We look for the biaxial strain in its plane that brings the band gap of GaInSe2 (single layer) to 1.638 eV (tolerance 0.030 eV), using PBE in VASP. Runs are possible only at -1.5, -0.75, 0, +0.75 and +1.5 %.

We start at 0 % and get 1.376 eV.
The value lies below the target, and a single point gives no direction. We therefore try +1.5 % and get 1.123 eV.
A linear estimate places the target at about −1.55 %. Since −1.5 % is the nearest available setting, the next run uses it and gives 1.623 eV.
With this result inside the tolerance, the search ends. It takes three runs in all.